Using PBE in VASP 6.6.1, the ionisation energy of 11 films with (100) faces is calculated one candidate at a time until one lies within 0.100 eV of 6.866 eV. The band gap of each candidate, known from earlier calculations, is listed below.

| candidate | crystal structure | film | band gap (eV) |
|---|---|---|---|
| BeO(100) | P4_2/mnm | 7.0 Å | 5.70 |
| Al3Sb2P(100) | I-4m2 | 4.2 Å | 1.16 |
| SiO2(100) | P4_2/mnm | 8.5 Å | 4.56 |
| AlIn2N3(100) | Cmc2_1 | 10.3 Å | 0.78 |
| HfTiO4(100) | I-4m2 | 5.9 Å | 2.53 |
| KLaTi2O6(100) | I-42m | 5.5 Å | 3.01 |
| SiGeO4(100) | Cmmm | 12.3 Å | 2.55 |
| MgZn2SeS2(100) | I-4m2 | 6.0 Å | 2.16 |
| CO2(100) | P4_12_12 | 4.1 Å | 4.76 |
| GaIn4As5(100) | Imm2 | 4.3 Å | 1.49 |
| Si3GeC2(100) | Imm2 | 9.7 Å | 0.55 |

The choice is guided by earlier results for films with (100) faces, in which a larger band gap mostly coincides with a higher ionisation energy.

Starting with AlIn2N3(100), the result is 5.156 eV. This lies below the target. With its larger band gap of 3.01 eV, KLaTi2O6(100) is calculated next and gives 4.962 eV. Contrary to the rule of thumb, KLaTi2O6(100) lies further from the target. The band gap alone does not decide the result, and the search goes on. Being below the target, this calls for a larger band gap. BeO(100), at 5.70 eV, gives 6.887 eV. This crystal meets the target of 6.866 eV within the tolerance, and the search stops.